Target: a mean nearest-neighbour distance of 2.7102 Å for W5Te8 (C2/m), within 0.0006 Å. The setting to vary is the strain along [001] under uniaxial stress. All runs use PET-OMat-S in UPET. The search is limited to -1.5, -0.75, 0, +0.75 and +1.5 %. Runs cannot be made at any other setting.

The opening run uses 0 %. It yields 2.7075 Å.

The value so far is too low. It is known that stretching a crystal usually moves its atoms apart. The next setting is therefore +0.75 %. It gives 2.7099 Å. The target is met. The search ends here, after two runs.